Screening crystals of three elements for a chosen maximum zone-centre phonon frequency without LO shift

Here 17 crystals of three elements are screened for a maximum zone-centre phonon frequency without LO shift of 274 cm⁻¹, with a tolerance of 20 cm⁻¹, by calculating one candidate after the other with PET-MAD-S 1.6 in UPET. Here are the values of volume per atom for the candidates, all from earlier calculations:

| candidate | volume per atom (Å³) |
|---|---|
| In3P2N (P3m1) | 22.07 |
| Cu3AuSn4 (C2) | 19.78 |
| K6BiSb (P-6m2) | 44.16 |
| Ga5In3C6 (Pm) | 14.51 |
| Ga3InSb4 (Pm) | 30.42 |
| Na2IN (P-6m2) | 25.02 |
| MgPb3Se4 (R-3m) | 27.21 |
| TaVS5 (P-1) | 19.05 |
| In4Au3P7 (R3m) | 23.52 |
| HfNbN2 (Cm) | 11.27 |
| Al2CuIr (P4/mmm) | 13.24 |
| TiRu2W (P4/mmm) | 14.61 |
| Sn7Se5S2 (C2/m) | 26.65 |
| CdCuSi (P6_3/mmc) | 17.01 |
| CdPb2S3 (P-3m1) | 24.40 |
| Pb2SbBr (P3m1) | 38.63 |
| In2SbP (R3m) | 30.11 |

Earlier results for crystals of three elements show that those with a larger volume per atom mostly have a lower maximum zone-centre phonon frequency without LO shift, which helps guide the choice of the next candidate.

1. For the first candidate, Ga5In3C6, the calculated maximum zone-centre phonon frequency without LO shift is 725 cm⁻¹.
2. Being too high, this calls for a candidate with a volume per atom that is larger. MgPb3Se4, at 27.21 Å³, gives 242 cm⁻¹.
3. The last two results, joined by a straight line, suggest a volume per atom of about 26.37 Å³. That makes Sn7Se5S2 the next choice, with 26.65 Å³, and it returns 183 cm⁻¹.
4. This is a step away from the target for Sn7Se5S2, which the rule of thumb did not predict, so the volume per atom is not the whole story. The search continues with the remaining candidates. As the result lies below the target, the search continues with CdPb2S3, where the volume per atom is smaller at 24.40 Å³, and obtains 261 cm⁻¹.

This is the one we were after, which ends the search after four runs.